Adjusting biaxial strain in its plane to obtain a given band gap for Bi2Te2Se (single layer)

The question is at which biaxial strain in its plane the band gap of Bi2Te2Se (single layer) reaches 0.94 eV, within 0.01 eV. I answer it with PBE calculations in VASP. The set of settings I can compute is fixed to 0, +1, +2 and +3 %, and no other setting can be checked.

The first run, at +3 %, gives 0.80 eV. The first run, at the extreme end of the available settings, gave a result that was too low, so only the settings on one side of it remain. I continue with +1 %, which gives 0.94 eV. This is close enough to 0.94 eV, so no further run is needed.